Target: a density of 4.087 g/cm³ ± 0.500 g/cm³, sought among 15 crystals of two elements. Each candidate is a separate WC calculation in SIESTA 5.4.2.

The table below gives the known mean atomic mass for every candidate.

```
candidate     structure  mean atomic mass (u)
SiGe           wurtzite                  50.4
Ti2Ru      antifluorite                  65.6
InAu3             Fm-3m                 176.4
BaC2               C2/c                  53.8
W2C                Pbcn                 126.6
NiRu             P4/mmm                  79.9
SnC         zinc blende                  65.4
RuS2             rutile                  55.1
NiCu7             Fm-3m                  62.9
Na2O       antifluorite                  20.7
Al3Ag        Cu3Au type                  47.2
HfSe2            Pca2_1                 112.1
HfO2             P2_1/c                  70.2
Li2Lu       cubic Laves                  62.9
MgS              P6_3mc                  28.2
```

For crystals of two elements, earlier results link a higher mean atomic mass to a higher density in most cases, so candidates were chosen with this in mind. The search begins with HfO2, whose density comes out at 10.240 g/cm³. The value is above the target, so Na2O is chosen for its lower mean atomic mass of 20.7 u. Its result is 2.389 g/cm³. Draw a straight line through the last two results. It reaches the target near a mean atomic mass of 31.4 u. The closest remaining candidate is MgS (28.2 u), and it gives 2.024 g/cm³. MgS did not follow the expected tendency and moved away from the target, so mean atomic mass is only a partial guide. Further candidates follow. As the result falls short of the target, the next candidate has a higher mean atomic mass. SiGe (50.4 u) yields 3.868 g/cm³. This crystal is therefore the one sought, and the search ends here.